Sought is a crystal among 10 crystals that contain cadmium whose Debye temperature lies within 4.0 K of 195.2 K. Calculations use PBEsol in VASP, one candidate after another. From earlier calculations, the candidates have the volumes per atom shown in the table.

| candidate | structure | volume per atom (Å³) |
|---|---|---|
| Ga3InCd2O8 | R-3m | 12.063 |
| Mg3Cd3Te5Se | P3m1 | 32.714 |
| Al2CdTe4 | I-4 | 31.741 |
| MgCd3Te2Se2 | P3m1 | 30.930 |
| MgZn2Cd2Te5 | Imm2 | 31.449 |
| CdS | NiAs type | 20.084 |
| Cs2CdSeSO6 | R3m | 17.932 |
| Cd3Sb2 | Pn-3m | 30.147 |
| Cd4TeS3 | Cm | 26.959 |
| Zr2CdHgS6 | R32 | 22.060 |

Since earlier results for crystals that contain cadmium mostly pair a larger volume per atom with a lower Debye temperature, this trend directs the search. Candidate one, MgZn2Cd2Te5, has a Debye temperature of 183.4 K. To bring the value up, Cd3Sb2 is taken next, since its volume per atom is smaller (30.147 Å³). The result is 93.0 K. The result for Cd3Sb2 moved away from the target, against the rule of thumb, so volume per atom is not all that counts. The search continues. Since the value is too low, the search moves to a smaller volume per atom. The choice is Zr2CdHgS6 (22.060 Å³), which gives 268.6 K. The straight line through the last two points meets the target at a volume per atom near 25.440 Å³. The candidate closest to this is Cd4TeS3 (26.959 Å³): 194.5 K. The search therefore ends here, after four runs, with the crystal that reaches 195.2 K.